**Finding the strain along [010] under uniaxial stress that gives Si2N2O (Cmc2_1) a target volume per atom**

This section determines the strain along [010] under uniaxial stress for which Si2N2O (Cmc2_1) attains a volume per atom of 12.054 Å³, to within 0.020 Å³, using PET-OMat-S calculations in UPET. The calculations are possible at the settings -2.4, -1.2, 0, +1.2 and +2.4 % and at no others.

Starting at 0 %, the calculation returns 12.158 Å³. Stretching a crystal usually gives it more volume, as is known from physics. With the current value too high, this fixes the side on which the next setting lies, and −2.4 % was therefore run. Its result was 11.958 Å³. A straight line through the last two results reaches the target at about −1.2 %. The nearest available setting is −1.2 %, which gives 12.062 Å³. The value now agrees with the target of 12.054 Å³ within the tolerance, and the search is complete after three runs.